**Tuning the volume per atom of PbTiO3 (P4mm) by strain along [110] under uniaxial stress**

At which strain along [110] under uniaxial stress does the volume per atom of PbTiO3 (P4mm) come to 12.870 Å³, within 0.010 Å³? We answer this with r2SCAN calculations in VASP 6.6.1. Runs are available at -0.75, 0, +0.75 and +1.5 % and at no other setting.

A first calculation at 0 % gives 13.034 Å³.
Since the value exceeds the target and one run gives no direction, we add a run at +0.75 %. It returns 12.953 Å³.
From the last two runs, a linear estimate puts the target at about +1.52 %. The run at +1.5 %, the nearest available setting, returns 12.876 Å³.
That meets the target of 12.870 Å³ within the tolerance, and the search stops after three runs.